In this example we ask at which pressure the density of ZrHf2SiSe8 (Amm2) reaches 6.32 g/cm³, within 0.01 g/cm³. We answer the question with calculations using PBE+D3(BJ) in GPAW. In the present case, a calculation can be run at 0, 0.5, 1 and 1.5 GPa only.

The first run, at 0 GPa, gives 6.20 g/cm³. The current value is too low. From physics we expect the following: pressure raises the density. Following this, we continue with 0.5 GPa and obtain 6.31 g/cm³. The value agrees with the target of 6.32 g/cm³ within the tolerance, which concludes the search after two runs.